Calculations with HSE06@PBE in GPAW 26.7.0 were used to find the thickness of a film with (11-20) faces giving BN (wurtzite) a minimum direct gap of 5.511 eV, within 0.030 eV. These calculations used structures relaxed previously with LDA. Only the settings 3.8, 5.1, 6.4 and 7.7 Å were available for the runs.

The search began at 5.1 Å, which gave 5.442 eV. Too low so far. One run alone could not show the direction, and a second was made at 7.7 Å, with 5.752 eV. The runs at 5.1 Å and 7.7 Å lay on either side of the target, so 6.4 Å came next, with 5.522 eV. That met the target of 5.511 eV within the tolerance, so the search stopped.